Target density for Ti4In2CN (P-3m1): scan of strain along [11-20] under uniaxial stress

Sought: the strain along [11-20] under uniaxial stress at which Ti4In2CN (P-3m1) has a density of 6.50 g/cm³, within 0.01 g/cm³. Calculations with PBEsol in VASP 6.6.1. The available settings are limited to -3, -1.5, 0, +1.5 and +3 %.

Run 1 at 0 %: 6.45 g/cm³.

It is known that stretching a crystal usually lowers its density. With the value too low, this favours −1.5 %, which gives 6.51 g/cm³.

That matches 6.50 g/cm³ within tolerance, and the search stops here, after two runs.

Interpolation between runs puts exactly 6.50 g/cm³ at about −1.25 %.